This study identifies, by calculation, the pressure required for the Debye temperature of CdTe (zinc blende) to equal 148.18 K within 0.60 K. All runs use PBEsol as implemented in VASP 6.6.1. The settings considered here are limited to 0, 1, 2, 3 and 4 GPa.

A first run is performed at 0 GPa and gives 160.01 K. With the extreme setting yielding an excessive value in the first run, the remaining candidates all lie on a single side. The subsequent calculation at 2 GPa returns 153.48 K.

A linear estimate based on the last two runs places the target near 3.6 GPa. The closest setting available is 4 GPa, which yields 148.18 K. As this matches 148.18 K within the tolerance, the procedure is complete after three runs.